This section describes a search over 15 crystals that contain indium. The target is an effective electron mass of 0.168 mₑ, with a tolerance of 0.010 mₑ, and each effective electron mass is computed with vdW-DF-cx in SIESTA, one candidate at a time.

The table below gives the minimum direct gap for each candidate, taken from earlier calculations.

```
candidate	structure	minimum direct gap (eV)
GaInCu2O4	P-3m1	0.87
Ga6In2Te3Se5	P3m1	0.30
Ga3InSe3S	P3m1	0.56
YSc6InN8	Cmmm	0.39
InAlSb2	P-4m2	0.43
ScAlIn2N4	Cmmm	0.92
AlInO3	R-3c	2.00
GaInS2	P-6m2	0.99
Sc2GaInS6	R3	1.67
ScInH2F2	R3m	1.47
GaInO3	C2/m	1.07
MgIn2GeN4	I-4	0.81
GaInSe2	P6_3mc	0.34
Al2GaInN4	P-42m	1.96
GaIn3Se3S	P3m1	0.33
```

Earlier results for crystals that contain indium show that those with a larger minimum direct gap mostly also have a larger effective electron mass. We used this to guide the choice of candidates. For AlInO3, the first candidate, the calculated effective electron mass is 0.277 mₑ. Too high, so we move to a smaller minimum direct gap. The candidate Sc2GaInS6 has 1.67 eV and gives 1.134 mₑ. Sc2GaInS6 did not behave as the rule of thumb predicts, so the minimum direct gap is not all that counts. The search continues from here. Since the value is too high, the next choice is GaIn3Se3S, with a smaller minimum direct gap of 0.33 eV. Its result is 0.072 mₑ. The next candidate is chosen with a straight line through the last two results, which meets the target at a minimum direct gap of about 0.45 eV. This is closest to InAlSb2 (0.43 eV), which gives 0.033 mₑ. Against expectation, InAlSb2 took us further from the target. The minimum direct gap is clearly not the only factor, so we keep searching. To bring the value up, we take MgIn2GeN4, which has a larger minimum direct gap (0.81 eV). This gives 0.104 mₑ. A linear estimate from the last two results gives a minimum direct gap of about 1.15 eV. The closest remaining candidate is GaInO3, at 1.07 eV. It gives 0.162 mₑ. That matches the target of 0.168 mₑ, and the search stops after six runs.